The target is a mean nearest-neighbour distance of 2.5818 Å for ScVAs2 (R-3m), to within 0.0020 Å. The setting varied is biaxial strain in the (0001) plane, and each run uses PBEsol in VASP. Calculations are available only at the following settings: -1.6, -0.8, 0, +0.8 and +1.6 %.

At 0 %, the starting point, the result is 2.5733 Å.

So far the result is too low, and stretching a crystal usually moves its atoms apart. The search therefore moves to +1.6 %, which gives 2.5896 Å.

Drawing a straight line through the two latest results puts the target near +0.83 %. At +0.8 %, the nearest setting, the result is 2.5814 Å.

At +0.8 %, with 2.5814 Å, the target of 2.5818 Å is met. The search took three runs.